The question here is which pressure brings the maximum zone-centre phonon frequency without LO shift of ZnGeN2 (R3m) to 795.4 cm⁻¹ within 3.0 cm⁻¹. It is answered with PBEsol calculations in VASP 6.6.1. At settings other than 0, 3, 6 and 12 GPa, no runs could be done.

The first run, at 0 GPa, gives 766.7 cm⁻¹.
With the first run at the limit of the range and its value too low, only the settings on the far side were left to try. 3 GPa came next and gave 780.9 cm⁻¹.
A straight line through the last two runs reaches the target at about 6.1 GPa. The nearest available setting is 6 GPa, which gives 794.2 cm⁻¹.
This meets the target within the tolerance, which ended the search.

The following table gives every run from this section in the order of calculation.

| pressure (GPa) | max. phonon at Γ, no LO shift (cm⁻¹) |
|---|---|
| 0 | 766.7 |
| 3 | 780.9 |
| 6 | 794.2 |